Goal: a mean nearest-neighbour distance of 2.5584 Å for Al2Pt (antifluorite), within 0.0020 Å, by tuning the thickness of a film with (111) faces. Calculations: MEAM in LAMMPS 22 Jul 2025. The settings open to me are 6.8, 10.2, 13.6 and 17 Å, and nothing else.

Run 1 at 6.8 Å: 2.5256 Å. My starting point was already at the end of the range, and the result there was too low. That leaves only one direction to go, so the next run was 13.6 Å, which gave 2.5519 Å. Right direction, not far enough. Next is 17 Å, further on, which gives 2.5577 Å. Close enough to 2.5584 Å. Search done.